The task is to find, among 11 crystals of space group R-3m, a crystal with a mean nearest-neighbour distance of 1.92 Å, within 0.05 Å. Candidates are calculated one at a time with PBEsol in VASP 6.6.1. Each candidate is listed below with its mean atomic mass, which is already known.

```
candidate   mean atomic mass (u)
RbNdTe2                    121.2
YHg                        144.7
Mg4GaBi                     62.7
Si5GeN8                     23.2
ZrHfS4                      66.3
Zr5As3C2                    70.5
Li2MgMn3O8                  23.6
ZnSiN2                      30.4
Ge3SnTe4                   105.9
MgHgTe2                    120.0
InCo3PbS2                   80.4
```

In earlier results for crystals of space group R-3m, the mean nearest-neighbour distance is mostly larger when the mean atomic mass is higher. This relation is used to select the next candidate. First, ZnSiN2 is calculated. Its mean nearest-neighbour distance is 1.99 Å. The value lies above the target, so Li2MgMn3O8, whose mean atomic mass is lower at 23.6 u, is calculated next. It gives 1.91 Å. This crystal therefore meets the criterion, and the search stops after two runs.